Out of 12 crystals of space group P-43m that contain silicon, which one has a Debye temperature of 517 K, to within 20 K? I calculated the candidates one by one with PET-OMat-S in UPET 0.3.1. For each candidate we already have the volume per atom from earlier calculations:

| candidate | volume per atom (Å³) |
|---|---|
| Si5Sn3 | 25.795 |
| Si4GeC3 | 12.860 |
| TaSi3Ge4 | 23.265 |
| Mo3SiC4 | 12.336 |
| MoSi3C4 | 11.246 |
| Si4Ge3Sn | 23.390 |
| Li4Ga4Si3Ge | 17.168 |
| Si3C5 | 9.275 |
| Si5C3 | 12.704 |
| Ti4Ni3PtSi4 | 15.137 |
| Si7Sn | 22.046 |
| Mn4Fe7RhSi4 | 11.149 |

For crystals of space group P-43m that contain silicon, earlier results show that those with a larger volume per atom mostly have a lower Debye temperature. That helps decide which candidate to try next. I started with Si4GeC3, whose Debye temperature comes out as 792 K. Too high, so the next choice is Ti4Ni3PtSi4, whose volume per atom is larger at 15.137 Å³. The result is 504 K. That is within tolerance, so this crystal is the answer to the search.